# Reaching a chosen in-plane stress in ZnSe (zinc blende) by adjusting the biaxial strain in the (001) plane

We determine the biaxial strain in the (001) plane at which the in-plane stress of ZnSe (zinc blende) reaches −0.33 GPa within 0.07 GPa, using PBE calculations in VASP. Within this study, simulations are restricted to -1, -0.5, +0.5 and +1 %.

A first calculation at +0.5 % returns 0.36 GPa. Physical reasoning sets the next step: more stretching needs more tensile stress. As the value is too high, the search continues at −1 % and obtains −0.76 GPa. Linear estimation from the last two points suggests about −0.42 %, so −0.5 % is run next, yielding −0.37 GPa. This value is within the tolerance, and the search stops here after three runs.

In order of execution, the calculations discussed above are as follows.

\begin{tabular}{lr}
\hline
strain (\%) & in-plane stress (GPa) \\
\hline
0.5 & 0.36 \\
-1 & -0.76 \\
-0.5 & -0.37 \\
\hline
\end{tabular}